Which biaxial strain in its plane brings Tl2O (single layer) to the desired ionisation energy

For Tl2O (single layer), the aim was to find the biaxial strain in its plane at which the ionisation energy reaches 4.765 eV, to within 0.003 eV. The calculations were made with PBE in ABINIT 10.8.3. Only the settings -3, -1.5, 0, +1.5 and +3 % can be run, and no values in between.

The first run, at 0 %, gave 4.721 eV. The result is too low, but a single run cannot indicate the direction. A second run at -3 % gave 4.770 eV. With the target between the values at -3 % and 0 %, I chose -1.5 % in between. It gave 4.755 eV. No setting meets the requirement. The target of 4.765 eV lies between the results for -3 % and -1.5 %, which are neighbouring settings, but neither result is within the tolerance. The closer of the two is -3 %, with 4.770 eV. A straight line between the two results reaches 4.765 eV at about -2.5 %.